We determine the biaxial strain in the (010) plane at which Si3Ge3N8 (Pm) has a volume per atom of 11.58 Å³. The tolerance is 0.04 Å³. Calculations use PBEsol as implemented in VASP. Calculations are available only at -2, -1, 0, +1 and +2 %.

We begin with 0 %, which gives 11.39 Å³.
The result to date is too low. The next step follows from the fact that stretching a crystal usually gives it more volume. Setting +2 % gives 11.75 Å³.
Fitting a straight line to the last two points gives roughly +1.1 %. The nearest setting we can use is +1 %. It returns 11.56 Å³.
It matches 11.58 Å³ within the tolerance. The search ends after three runs.